The aim is a volume per atom of 9.07 Å³ (tolerance 0.01 Å³) for Al2GaB3N6 (Cm), to be reached by varying the strain along [010] under uniaxial stress. Calculations use vdW-DF-C09 in SIESTA. No setting other than -0.75, 0, +0.75 and +1.5 % can be sampled.

At 0 %, the initial calculation yields 8.97 Å³. The value obtained so far is too low. It is known that stretching a crystal usually gives it more volume, so the search moves to +1.5 % and obtains 9.07 Å³. No further adjustment is required, as this result meets the tolerance.